## Ge2Sb2Te5 (P-3m1): biaxial strain in the (0001) plane required for a given mean nearest-neighbour distance

We look for the biaxial strain in the (0001) plane at which Ge2Sb2Te5 (P-3m1) has a mean nearest-neighbour distance of 3.015 Å, within 0.003 Å. The runs use LDA in SIESTA 5.4.2. Only the following settings are available for calculation: 0, +1.5, +3 and +4.5 %.

Starting at 0 % gives 2.978 Å. The current result is too low. It is known that stretching a crystal usually moves its atoms apart. The search therefore moves to +3 %, which yields 3.013 Å. The deviation from the target 3.015 Å is within the tolerance. The search ends here.